We search for the biaxial strain in the (001) plane that brings the volume per atom of Ta2Si (I4/mcm) to 16.009 Å³ within 0.020 Å³, using PBEsol in GPAW. Runs are available at 0, +0.5, +1 and +1.5 % and at no other setting.

We start at +0.5 % and obtain 15.959 Å³. With the value too low, the study turns to the side that the physics favours, because stretching a crystal usually gives it more volume. It runs +1.5 % and obtains 16.155 Å³. The runs at +0.5 % and +1.5 % enclose the target. We choose +1 % in between and obtain 16.056 Å³. Settings +0.5 % and +1 % are neighbours, and their results enclose the target of 16.009 Å³. Neither result lies within the tolerance, so the search stops without a match. The nearest result belongs to +1 % (16.056 Å³), and a straight line between the two reaches 16.009 Å³ at roughly +0.76 %.